Linear thermal expansion coefficient at 300 K search among crystals with the rock-salt structure

Search among 14 crystals with the rock-salt structure for a linear thermal expansion coefficient at 300 K of 36 ×10⁻⁶/K (tolerance 1 ×10⁻⁶/K). Each candidate run separately, PBEsol in VASP 6.6.1.

Known values of Debye temperature from previous calculations, per candidate:

```
candidate  elastic Debye temperature (K)
KF                                 332.3
LiCl                               431.8
InAs                               238.3
VC                                 996.5
BaS                                253.1
LiI                                209.1
AlN                               1207.8
LiBr                               279.4
TiC                                943.3
YAs                                352.5
MgSe                               392.0
KBr                                172.5
TlBr                               106.8
LiF                                735.4
```

For crystals with the rock-salt structure, earlier results give a trend: where the Debye temperature is higher, the linear thermal expansion coefficient at 300 K is mostly smaller. The choice of candidates follows this.

Began with LiF, which gives 31 ×10⁻⁶/K.

Below target, so lower Debye temperature next: MgSe, Debye temperature 392.0 K, gives 17 ×10⁻⁶/K.

Away from the target with MgSe, contrary to what Debye temperature suggested. Continuing the search. To bring the result up, TlBr is calculated next, with a lower Debye temperature of 106.8 K. It gives 36 ×10⁻⁶/K.

This is the crystal sought. Search closed.